How the volume per atom of GaBP2 (P3m1) responds to biaxial strain in the (0001) plane

The target is a volume per atom of 15.441 Å³ for GaBP2 (P3m1), with a tolerance of 0.020 Å³. The setting varied is the biaxial strain in the (0001) plane. Each run uses PBEsol in VASP. The set of possible settings was limited to -0.5, 0, +0.5 and +1 %.

The starting point is +0.5 %. It gives 15.700 Å³. The value obtained so far is too high. Since stretching a crystal usually gives it more volume, the search moves to 0 %. This run gives 15.562 Å³. A linear estimate from the last two points puts the target near −0.44 %. We run at −0.5 %, the closest setting available. The result is 15.429 Å³. The tolerance is met, and the search stops after three runs.

The table below lists all runs described above, in the order in which they were made.

<table>
<tr><th>strain (%)</th><th>volume per atom (Å³)</th></tr>
<tr><td>0.5</td><td>15.700</td></tr>
<tr><td>0</td><td>15.562</td></tr>
<tr><td>−0.5</td><td>15.429</td></tr>
</table>